A wanted density for NaFeO2 (C2/m) by adjusting the strain along [001] under uniaxial stress

Sought: the strain along [001] under uniaxial stress that brings the density of NaFeO2 (C2/m) to 4.430 g/cm³, within 0.006 g/cm³. Each run uses PBEsol in VASP 6.6.1. The choice is limited to -2, -1, 0, +1 and +2 %, since calculations are possible at these settings and at no others.

At +2 %, the first calculation gives 4.372 g/cm³. It is known that stretching a crystal usually lowers its density. Because the current value is too low, the next run used +1 % and obtained 4.399 g/cm³.

A straight line through the last two runs reaches the target at about -0.1 %. The nearest available setting, 0 %, gives 4.426 g/cm³. That result is within the tolerance, and the search stops after three runs.